BaSrCl2F2 (Imma): choice of strain along [001] under uniaxial stress for a target mean nearest-neighbour distance

This entry looks for the strain along [001] under uniaxial stress at which BaSrCl2F2 (Imma) has a mean nearest-neighbour distance of 2.764 Å, within 0.001 Å. The runs use PBE in GPAW. Only -0.75, 0, +0.75 and +1.5 % can be used as settings.

Starting at 0 % gives a value of 2.770 Å. A value that is too high calls for a change of setting. It is known that stretching a crystal usually moves its atoms apart. This points to -0.75 %. With -0.75 %, the value is 2.764 Å. This is within the tolerance of the target. The search ends.